### Which of the crystals that contain tantalum comes closest to a target formation energy?

Which of 13 crystals that contain tantalum has a formation energy of −2.88 eV/atom, within 0.10 eV/atom? The formation energy is calculated with PBE in CP2K, one candidate at a time.

We already know the mean atomic mass of all candidates:

| candidate | mean atomic mass (u) |
|---|---|
| LiTa2AgO6 (R3) | 57.27 |
| Ta3Mo3N4 (P4mm) | 88.67 |
| Sr2TaVO6 (P4/mmm) | 50.31 |
| TiTaN (Cmmm) | 80.94 |
| TaNb3As6P2 (Cm) | 80.93 |
| TiTaVMoSi8 (Pmm2) | 50.03 |
| TaNbAl2O8 (P2) | 37.98 |
| TaV2C3 (P-6m2) | 53.14 |
| CsLiTa2O6 (R3m) | 59.77 |
| TaSiSnC (P3m1) | 84.94 |
| TaAl4Co (R-3m) | 57.97 |
| HfTi2TaO8 (Pmmm) | 48.60 |
| TaNbO5 (Cm) | 50.55 |

We can be guided by a trend seen before in crystals that contain tantalum: those with a higher mean atomic mass mostly have a higher formation energy.

1. A calculation for TiTaVMoSi8 comes first and yields −0.29 eV/atom.
2. We are above the target, so we move to TaNbAl2O8, with a lower mean atomic mass of 37.98 u. Its result is −2.86 eV/atom.

Since this crystal meets the target, the search is finished after two runs.